Using VASP 6.6.1 at the PBEsol level, we search for the biaxial strain in the (001) plane at which the mean nearest-neighbour distance of K2PdCl4 (P4/mmm) equals 2.5625 Å within 0.0005 Å. The available runs are restricted to settings of -0.75, 0, +0.75 and +1.5 %.

The search starts at 0 % and returns 2.5551 Å. The current value is too low. As stretching a crystal usually moves its atoms apart, the appropriate next setting is +1.5 %, for which the calculation returned 2.5622 Å. With this result inside the tolerance, the search is complete after two runs in total.